To find the biaxial strain in the (0001) plane that brings the in-plane stress of HfTiCrN3 (P3m1) to 6.530 GPa (tolerance 0.800 GPa), we ran a series of PBE calculations in VASP 6.6.1. Within this study, runs can be made at -2, -1, +1 and +2 % and at no other setting.

Our initial setting of -1 % gives -5.057 GPa.

At this stage the result was too low. It is known that more stretching needs more tensile stress, so +2 % was chosen next, giving 8.649 GPa.

The runs at -1 % and +2 % bracket the target. An intermediate run at +1 % gives 4.661 GPa.

No setting reached the target of 6.530 GPa. The neighbouring settings +1 % and +2 % bracket it, but neither result lies within the tolerance. The closest is +1 %, with 4.661 GPa, and linear interpolation between the two results places the target at about +1.5 %.